Matching a set ionisation energy among films that contain sulfur

Among 9 films that contain sulfur, the search looks for an ionisation energy of 4.869 eV, within 0.070 eV. Each candidate is calculated in turn with PBE in VASP.

Known band gap of the candidates, from earlier calculations, is listed below.

| candidate | crystal structure | film | band gap (eV) |
|---|---|---|---|
| SnS(110) | rock salt | 8.1 Å | 1.057 |
| NaBiS2(100) | Fdd2 | 6.1 Å | 0.878 |
| Mg5Se2S3(11-20) | R3m | 4.1 Å | 2.917 |
| AgGaS2(110) | I-42d | 4.1 Å | 2.445 |
| SiS2(110) | I-42d | 9.5 Å | 2.450 |
| Na2S(010) | Pnma | 10.8 Å | 1.809 |
| ScCuS2(11-20) | P3m1 | 9.4 Å | 1.069 |
| Cd3Se2S(100) | Imm2 | 8.6 Å | 1.448 |
| SnPb2SeS2(11-20) | P3m1 | 4.3 Å | 1.427 |

The choice is guided by earlier results for films that contain sulfur: where the band gap is larger, the ionisation energy is mostly higher as well.

The first candidate is SiS2(110). Its ionisation energy comes out at 6.750 eV.

The result exceeds the target, so the search moves to a smaller band gap: SnS(110) (1.057 eV) yields 4.662 eV.

A straight line through the last two results puts the target at a band gap of about 1.195 eV. Of those left, ScCuS2(11-20) comes nearest (1.069 eV) and gives 4.923 eV.

With this result the search is complete: this crystal meets 4.869 eV.